Calculations with HSE06 in VASP 6.6.1 were used to find, among 11 films with (110) faces that contain antimony, one whose electron affinity is 3.68 eV, within 0.05 eV. One candidate was calculated at a time. The crystal structures had been relaxed with PBE before these calculations were made. From earlier calculations, the following values of band gap are available for the candidates:

| candidate | crystal structure | film | band gap (eV) |
|---|---|---|---|
| B2SbP(110) | – | 8 Å, P at the surface | 0.8 |
| BSb(110) | – | 8 Å, Sb at the surface | 1.0 |
| Ga2BiSb(110) | I-42d | 4.5 Å | 1.3 |
| In2SbP(110) | – | 9 Å, P at the surface | 1.0 |
| GaSb(110) | zinc blende | 8.8 Å | 1.2 |
| Sr3Ca6BiSb2P3(110) | – | 9 Å, Sb at the surface | 0.8 |
| Al2SbP(110) | – | 8 Å, Sb at the surface | 0.8 |
| AlSb(110) | zinc blende | 6.6 Å | 0.6 |
| In2SbAs(110) | – | 9 Å, As at the surface | 1.1 |
| ZnSnSb2(110) | I-42d | 6.8 Å | 0.3 |
| In2SbN(110) | – | 9 Å, N at the surface | 0.2 |

The candidates were chosen with the help of earlier results for films with (110) faces that contain antimony, in which a larger band gap mostly goes together with a smaller electron affinity.

For Ga2BiSb(110), the first candidate, the electron affinity came out as 3.62 eV. Too low, so the search moved to a smaller band gap, choosing In2SbAs(110) at 1.1 eV. It gave 4.00 eV. By a linear estimate through the last two results, the target lies at a band gap of about 1.3 eV. Among the remaining candidates, GaSb(110) is closest, at 1.2 eV, and gave 3.77 eV. Based on the runs so far and the rule that guided them, a band gap between 1.2 eV and 1.3 eV would be required. None of the remaining candidates lies in that interval, so the search has been ended. Ga2BiSb(110) came closest, at 3.62 eV.